**Determination of the strain along [001] under uniaxial stress yielding a specified volume per atom for Al2In3Sb3As2 (Imm2)**

For Al2In3Sb3As2 (Imm2), the strain along [001] under uniaxial stress that brings the volume per atom to 30.751 Å³ within 0.020 Å³ was sought through calculations with PBE in VASP 6.6.1. Calculations can be performed only at the following settings: -3, -2, -1 and 0 %.

The search was begun at 0 %, where 31.065 Å³ was obtained. Because stretching a crystal usually gives it more volume, a value that is too high indicates on which side the next setting should lie. Accordingly, −2 % was tried, with a result of 30.853 Å³. According to a straight line through the two latest results, the target lies at about −3.0 %. At −3 %, the nearest possible setting, 30.752 Å³ was obtained. This result is within the tolerance, so the search was concluded.